We need the share of Cl replaced by I that brings the lattice parameter a of YCl (single layer) to 3.755 Å, within 0.010 Å. Runs are made with r2SCAN in VASP 6.6.1. The calculations cover 0, 33.3, 66.7, 83.3 and 100 %. No other settings are available.

At 100 %, the first calculation gives 3.992 Å.

Too high on the first run, which used an end setting. The remaining settings all lie on one side. Next: 66.7 %. Result: 3.910 Å.

By a straight line through the last two results, the target lies at about 4 %. Closest setting: 0 %. It gives 3.751 Å.

This falls within the tolerance, and the search is done.